I looked for the share of Cd replaced by Zn at which CdO (rock salt) has a density of 7.490 g/cm³, within 0.060 g/cm³. The runs used PBE in VASP 6.6.1. We can only run it at 0, 25, 50, 75 and 100 %.

I began with a run at 75 %. It came out at 6.878 g/cm³.

The value was too low. With one point I didn't know the direction, so I tried 100 %. That gave 6.619 g/cm³.

A linear estimate from the last two runs puts the target near 16 %. I used 25 %, the closest setting available. The result was 7.479 g/cm³.

This lies within the tolerance of the target. The search took three runs.